**Setting the volume per atom of Cu2AgSb (F-43m) by adjusting the pressure**

The volume per atom of Cu2AgSb (F-43m) depends on the pressure, and the task is to find the setting at which it equals 16.36 Å³ within 0.04 Å³. All calculations use SCAN in GPAW. Only the settings 0, 2, 4 and 6 GPa are available for the runs.

As a starting point, a run at 2 GPa yields 16.09 Å³. So far the value is too low. Since pressure lowers the volume per atom, the next setting should lie on the side that corrects this, and 0 GPa was chosen. It gave 16.39 Å³. This result lies close enough to the target, so no further runs are needed.